We look for the pressure that brings the density of Sr2ZrTiO6 (I4/m) to 5.422 g/cm³, allowing a deviation of 0.010 g/cm³. Each run uses PBE in GPAW 26.7.0. We are restricted to runs at 0, 2, 4, 6 and 8 GPa.

At 4 GPa, the first calculation gives 5.304 g/cm³. It is known that pressure raises the density. Since the value so far is too low, this points the search toward 6 GPa, and that setting gives 5.365 g/cm³. The linear estimate from the last two runs is about 7.9 GPa. The closest setting we can use is 8 GPa, and there the result is 5.424 g/cm³. Since this value lies within the tolerance, no further run is needed.